The following question is considered: which of 10 crystals that contain copper has a Grüneisen parameter of 1.8, within 0.1? The Grüneisen parameter is obtained with PET-OMAD-S in UPET, one candidate after another.

The table below lists the bulk modulus of the candidates, as obtained in earlier calculations.

```
candidate,structure,bulk modulus (GPa)
TiAlCu,P3m1,111
ZnCu2GeTe4,I-42m,54
Cu3Pd,Cu3Au type,165
ScInCu2,Heusler,101
LiGa2CuTe4,I-4,41
AlCuSe2,I-42d,70
CuRh,P4/mmm,219
Cu3PSe4,P-43m,73
AlCoCu2,P4/mmm,166
Y3CuAu2,P-3m1,84
```

The selection makes use of the observation, from earlier results for crystals that contain copper, that a higher bulk modulus is mostly accompanied by a larger Grüneisen parameter. The calculation is first performed for Cu3Pd, yielding a Grüneisen parameter of 2.1. A crystal with a lower bulk modulus is needed because the last value is too high. The choice falls on TiAlCu (bulk modulus 111 GPa), which gives 2.1. The value is too high. The next candidate is therefore Y3CuAu2, whose bulk modulus is lower, at 84 GPa, and for which 1.8 is obtained. This crystal meets the target of 1.8 within the tolerance and is thus the one that was sought. The search required three runs.